**Biaxial strain in the (001) plane and the density of SnS2 (I-42d)**

Target: a density of 3.310 g/cm³ (within 0.005 g/cm³) for SnS2 (I-42d). The biaxial strain in the (001) plane is varied and each setting is calculated with PBE in the unnamed plane-wave code. Calculations are available only at -1.2, 0, +1.2 and +2.4 %.

At 0 %, the starting point, the result is 3.271 g/cm³. The current result is too low, and stretching a crystal usually lowers its density. The search therefore moves to -1.2 %. This gives 3.308 g/cm³. The run at -1.2 % gives 3.308 g/cm³, which meets the target of 3.310 g/cm³.